## Searching crystals of space group Pmmn for a target formation energy

The question is which of 14 crystals of space group Pmmn has a formation energy of -0.40 eV/atom, within 0.04 eV/atom. We calculate the formation energy for one candidate at a time, with PET-OMat-S in UPET. Earlier calculations already give the mean nearest-neighbour distance for every candidate. These values are collected in the following table.

```
candidate  mean nearest-neighbour distance (Å)
Mn3Fe3Ge2                                2.458
Nb2SiC                                   2.264
ScGaN2                                   2.154
TiTaSiGe                                 2.578
Ni3Sb                                    2.581
HfTaN2                                   2.227
HfTiGe2                                  2.668
NiSi                                     2.353
NiCu2Sn                                  2.607
FeNi3                                    2.484
NiAg2Sn                                  2.753
NiPdSi2                                  2.393
TiNbSiGe                                 2.588
TiVSiGe                                  2.528
```

Among crystals of space group Pmmn, a larger mean nearest-neighbour distance mostly goes with a higher formation energy, as earlier results show. We use this to choose which candidate to calculate.

We start with NiCu2Sn and obtain a formation energy of -0.06 eV/atom.

We are above the target and go to a smaller mean nearest-neighbour distance: the calculation for Mn3Fe3Ge2, with a mean nearest-neighbour distance of 2.458 Å, yields -0.11 eV/atom.

The result is above the target. We therefore choose a candidate with a smaller mean nearest-neighbour distance, namely NiSi (2.353 Å), and obtain -0.46 eV/atom.

A straight line through the last two results puts the target at a mean nearest-neighbour distance of about 2.371 Å. Of the remaining candidates, NiPdSi2 (2.393 Å) comes nearest. It gives -0.43 eV/atom.

The search is complete: this is the crystal we were after, found after four runs.